**Finding the biaxial strain in the (10-10) plane at which CdZnS2 (P3m1) reaches a target volume per atom**

At which biaxial strain in the (10-10) plane the volume per atom of CdZnS2 (P3m1) comes to 22.74 Å³, within 0.04 Å³, is settled here by calculations with Stillinger-Weber in LAMMPS 22 Jul 2025. Within this work, runs are possible at 0, +1, +2 and +3 % and at no other settings.

At +3 %, the first run yields 23.02 Å³.

It is known that stretching a crystal usually gives it more volume. With the present value too high, the next run therefore uses +2 %, which yields 22.73 Å³.

With this value inside the tolerance, the search is complete after two runs.